Finding the biaxial strain in the (100) plane that gives MgZnSe2 (Cm) a chosen mean nearest-neighbour distance

This section determines the biaxial strain in the (100) plane that brings the mean nearest-neighbour distance of MgZnSe2 (Cm) to 2.4691 Å within 0.0010 Å. The calculations use r2SCAN in VASP. The setting must come from the list -1.6, -0.8, 0, +0.8 and +1.6 %, as these are the only values at which a run is possible.

We begin at 0 % and obtain 2.4841 Å.
The value so far is too high. Since stretching a crystal usually moves its atoms apart, the next run moves to -1.6 %, which gives 2.4691 Å.
With this value inside the tolerance, the search stops. It takes two runs in all.